I searched for the pressure at which the lattice parameter c of Pd3Ir (P-6m2) comes to 17.68 Å, with a tolerance of 0.01 Å, running LDA in VASP. My runs are limited to 0, 2, 4 and 6 GPa, with nothing in between.

At 0 GPa the first calculation gives 17.79 Å. The result so far is too high, and pressure usually shortens the lattice parameters. That points to 2 GPa, and the run there gave 17.75 Å. A straight line through the last two runs reaches the target at about 5.5 GPa. The nearest setting I can use is 6 GPa, which gives 17.65 Å. From a linear estimate on the last two runs, the target should be at about 4.8 GPa. I went with 4 GPa, the nearest option, and it gives 17.70 Å. Between the neighbouring settings 4 GPa and 6 GPa, the result crosses 17.68 Å, yet both miss the tolerance. The best I have is 4 GPa, at 17.70 Å. If you draw a straight line between the two, it reaches 17.68 Å at about 4.8 GPa.